**Adjusting pressure to reach a chosen lattice parameter a in ZrW2Mo (P2/m)**

For ZrW2Mo (P2/m), the lattice parameter a depends on the pressure. Runs with PBE in GPAW find the pressure that gives 2.795 Å, within 0.004 Å. Calculations can be done at 0, 5, 10 and 20 GPa and at no other setting.

Run 1 is at 5 GPa. It gives 2.817 Å.

The value so far is too high. Since pressure usually shortens the lattice parameters, the next setting is 20 GPa. It gives 2.757 Å.

The last two runs define a straight line. It meets the target near 10.5 GPa. The closest setting is 10 GPa, which gives 2.795 Å.

This matches 2.795 Å within the tolerance. The search stops after three runs.

Below is the full list of runs, in the order they were carried out.

| pressure (GPa) | a (Å) |
|---|---|
| 5 | 2.817 |
| 20 | 2.757 |
| 10 | 2.795 |